### Finding the biaxial strain in the (100) plane at which LiMnAs (P4/nmm) reaches a target volume per atom

At which biaxial strain in the (100) plane does the volume per atom of LiMnAs (P4/nmm) reach 16.535 Å³, within 0.020 Å³? Calculations with PBEsol in VASP answer this. Calculations can be done at -1, -0.5, 0, +0.5 and +1 % and at no other setting.

At 0 %, the first run gives 16.669 Å³. It is known that stretching a crystal usually gives it more volume. With the current value too high, the search continues at -0.5 %, which yields 16.548 Å³. This agrees with 16.535 Å³ to within the tolerance, and the search is complete.